# Selection of crystals of space group I4/mmm by Young's modulus

Among 10 crystals of space group I4/mmm, one is sought whose Young's modulus equals 394.40 GPa, to within 8.00 GPa. Candidates are calculated one after another with PBEsol, using VASP 6.6.1.

For each candidate the volume per atom is known from prior calculations, as set out below.

| candidate | volume per atom (Å³) |
|---|---|
| ZrRu2Si2 | 15.323 |
| InCuPd2 | 14.951 |
| CsAuO | 26.118 |
| LuNi2Ge2 | 15.215 |
| Sc3AlN4 | 10.582 |
| Cs2Rb2Br2O | 39.771 |
| ThAl8Cu4 | 15.366 |
| MgAu2 | 17.172 |
| Ba2HfO4 | 16.486 |
| SrPd2P2 | 17.160 |

Among crystals of space group I4/mmm, previous calculations indicate that a larger volume per atom generally accompanies a lower Young's modulus. The search is directed accordingly.

The first calculation concerns Cs2Rb2Br2O and yields a Young's modulus of 15.20 GPa.

Since the value falls short of the target, the search turns to a crystal with a smaller volume per atom, namely Sc3AlN4 (10.582 Å³). The result is 395.68 GPa.

This crystal thus satisfies the condition of the search, which ends here.